At what biaxial strain in the (001) plane does the longitudinal speed of sound of AlP (zinc blende) come to 7.88 km/s, within 0.01 km/s? I answered this with PBEsol calculations in Quantum ESPRESSO. Only a fixed set of settings was available for the calculations, namely -1, -0.5, 0, +0.5 and +1 %, so the answer has to be one of these.

Starting at -0.5 % gives a value of 7.96 km/s. This is too high. One result is not enough to tell which way to move, so a second run was done at -1 %, and it gives 7.98 km/s. A linear estimate based on the last two runs gives about +1.50 %. The nearest available setting is +1 %, and there the result is 7.88 km/s. This is within the tolerance, so the search ended here.